Among 12 crystals of space group R3m, a crystal is sought with a maximum zone-centre phonon frequency without LO shift of 653.32 cm⁻¹, within a tolerance of 10.00 cm⁻¹. The maximum zone-centre phonon frequency without LO shift of each candidate is calculated in turn with PET-OMat-S, using UPET 0.3.1.

Earlier calculations provide the bulk modulus for every candidate, as given in the following table.

| candidate | bulk modulus (GPa) |
|---|---|
| Al2Ga3Bi2Sb3 | 40.06 |
| Ga4InSb4As | 43.09 |
| CdPb4Te4S | 38.85 |
| Ga4SbAs2P | 55.74 |
| Al4Sb3As | 52.04 |
| Zr2W2C3 | 241.80 |
| Ga4InSb3As2 | 47.25 |
| TaNb2VN4 | 255.15 |
| Si6SnC | 90.27 |
| Ga6BSb4As3 | 53.46 |
| Si5Sn2 | 64.54 |
| Y2ZnP2Br2 | 34.47 |

Previous results for crystals of space group R3m indicate that the maximum zone-centre phonon frequency without LO shift is mostly higher where the bulk modulus is higher. This relation informs the selection.

Al2Ga3Bi2Sb3 is calculated first and gives 303.81 cm⁻¹. Being too low, this value points to a crystal with a higher bulk modulus. Zr2W2C3, with 241.80 GPa, is calculated next and gives 649.00 cm⁻¹. This crystal is therefore the one sought, and the search ends.